Matching a target density within crystals of two elements

Among 8 crystals of two elements, we searched for one with a density of 6.30 g/cm³, within 0.20 g/cm³, calculating the density with revPBE+D3(BJ) in GPAW for one candidate at a time. The following table contains the mean atomic mass of all candidates, which was known in advance.

| candidate | mean atomic mass (u) |
|---|---|
| ScS (rock salt) | 38.5 |
| NbC (rock salt) | 52.5 |
| YSb (rock salt) | 105.3 |
| Li2S (antifluorite) | 15.3 |
| ZnS (zinc blende) | 48.7 |
| SnSe2 (CdI2 type) | 92.2 |
| GaF (zinc blende) | 44.4 |
| NbB2 (P6/mmm) | 38.2 |

Previous results on crystals of two elements showed the mean atomic mass and the density mostly rising together, those with a higher mean atomic mass having a higher density. This guided the search.

The first candidate was Li2S, with a calculated density of 1.79 g/cm³. The value lay below the target, and the search moved to a higher mean atomic mass. The candidate SnSe2, with a mean atomic mass of 92.2 u, gave 6.13 g/cm³. The search among crystals ended here, as this candidate matched the target within the tolerance.